Finding the thickness of a film with (11-20) faces that gives NaAlSeS (R3m) a chosen ionisation energy

At which thickness of a film with (11-20) faces does the ionisation energy of NaAlSeS (R3m) reach 4.866 eV, within 0.004 eV? This section answers the question with PBE calculations in VASP. Note the two steps: the structures were relaxed with LDA, and the properties were calculated afterwards with a different method. You may choose only among 5.4, 9, 12.6 and 16.2 Å, since no other settings can be run.

The search begins with a run at 9 Å, which gives 4.786 eV. The result lies too low. One point alone does not show the trend, so we add a run at 5.4 Å, which yields 4.551 eV. That step moved away from the target. We therefore go to the other side, to 12.6 Å, which gives 4.856 eV. The last step went the right way but not far enough. The next run goes further, to 16.2 Å, and gives 4.867 eV. This is within the tolerance, so the search ends after four runs.

For reference, the following table collects every run from this section in the order they were made.

```json
[
  {"thickness (Å)": 9, "ionisation energy (eV)": 4.786},
  {"thickness (Å)": 5.4, "ionisation energy (eV)": 4.551},
  {"thickness (Å)": 12.6, "ionisation energy (eV)": 4.856},
  {"thickness (Å)": 16.2, "ionisation energy (eV)": 4.867}
]
```